### A screen of crystals of the NiAs type for a target shear modulus

Our target is a shear modulus of 137 GPa, within 5 GPa, among 8 crystals of the NiAs type. Candidates are calculated one at a time with PET-OMat-S in UPET 0.3.1. Each candidate's mean nearest-neighbour distance is already available from earlier calculations, and we list these values here.

| candidate | mean nearest-neighbour distance (Å) |
|---|---|
| RhPb | 2.7840 |
| InP | 2.7884 |
| CrP | 2.3253 |
| MoAs | 2.5665 |
| WN | 2.2006 |
| ZnCo | 2.5709 |
| AuSi | 2.6486 |
| CoCu | 2.4910 |

In earlier results for crystals of the NiAs type, candidates with a larger mean nearest-neighbour distance mostly had a lower shear modulus, so we let the mean nearest-neighbour distance steer the search.

1. We begin with MoAs, whose shear modulus comes out at 96 GPa.
2. Being below the target, this calls for a candidate with a smaller mean nearest-neighbour distance. CrP, at 2.3253 Å, gives 137 GPa.

The result falls within the tolerance, so this is the crystal the search was after.